The question is this. At what pressure does the mean nearest-neighbour distance of Pt (fcc) reach 2.720 Å, within 0.002 Å? We answer it with PET-OMAD-S calculations in UPET 0.3.1. Calculations can be run at 0, 4, 8 and 16 GPa, and at no other setting.

We start at 0 GPa. The result is 2.768 Å. The current value is too high. It is known that pressure usually brings the atoms closer together. This points towards 4 GPa, which gives 2.755 Å. On a straight line through the last two results, the target lies at about 14.8 GPa. At 16 GPa, the nearest available setting, we get 2.720 Å. That lies within the tolerance. The search is complete after three runs.